This search goes through 12 crystals that contain gallium looking for a mean nearest-neighbour distance of 2.5988 Å within 0.0400 Å. The mean nearest-neighbour distance of each candidate comes from a separate optB88-vdW calculation in VASP.

We already have the mean atomic mass of all candidates. Here it is:

```
candidate,mean atomic mass (u)
GaIn2As2P (P3m1),80.03
GaB2As2P (P3m1),45.36
Ga2InSbAs2 (P3m1),87.64
Li6GaCu (P-6m2),21.86
Ga2CdO4 (spinel),45.12
GaCuSe2 (I-42d),72.80
GaBP2 (P-4m2),35.62
GaB5Sb3N3 (P-6m2),44.26
Zr2GaSb3 (P-4m2),102.91
AlGaO3 (Imma),28.94
YGa3 (Cu3Au type),74.52
HfTa2NbGa2Co6 (P3m1),93.86
```

Among crystals that contain gallium, a higher mean atomic mass has mostly gone with a larger mean nearest-neighbour distance in earlier results, and the search uses this to choose candidates.

The first candidate is GaB5Sb3N3, and its mean nearest-neighbour distance comes out at 1.9983 Å. The result is below the target. Next is HfTa2NbGa2Co6, whose mean atomic mass is higher at 93.86 u, and it comes out at 2.5044 Å. Going by a straight line through the last two points, the target should sit at a mean atomic mass of about 103.11 u. The best match still available is Zr2GaSb3, with 102.91 u. Its result is 2.9327 Å. This is where the search stops. Judging by the results and the guiding rule, a matching crystal would have a mean atomic mass somewhere between 93.86 u and 102.91 u. Among the candidates not yet tried, none lies there. The closest result so far is 2.5044 Å, for HfTa2NbGa2Co6.